# Matching a given volume per atom among crystals of two elements

Which of 12 crystals of two elements has a volume per atom of 21.9 Å³, within 1.0 Å³? To answer this, the volume per atom is computed for each candidate in turn, with PBE0 in the unnamed code.

The following table gives the known mean atomic mass of every candidate.

```
candidate,mean atomic mass (u)
TiSe (NiAs type),63.42
SiS2 (I-42d),30.74
CdSe (NiAs type),95.69
SrTe (rock salt),107.61
KI (zinc blende),83.00
CdS (wurtzite),72.23
KI (rock salt),83.00
NaCl (rock salt),29.22
AlRh (CsCl type),64.95
MgSe (wurtzite),51.64
AlP (wurtzite),28.98
Mg3Sb2 (P-3m1),63.29
```

Among crystals of two elements, earlier calculations indicate that those with a higher mean atomic mass generally also have a larger volume per atom, and the selection was made on this basis. The search begins with CdSe, which gives 23.3 Å³. This result is too high, so a crystal with a lower mean atomic mass is taken next: KI (zinc blende), with 83.00 u. It gives 62.4 Å³. Contrary to the rule of thumb, KI (zinc blende) gives a value further from the target. The mean atomic mass is therefore not the sole factor, and the search goes on. To lower the result, a candidate with a lower mean atomic mass is selected: AlP (28.98 u), giving 20.5 Å³. From the last two results, a linear estimate gives a mean atomic mass of roughly 30.78 u. The nearest remaining candidate, SiS2, has 30.74 u and gives 22.3 Å³. As the result lies within the tolerance, the search ended with this crystal.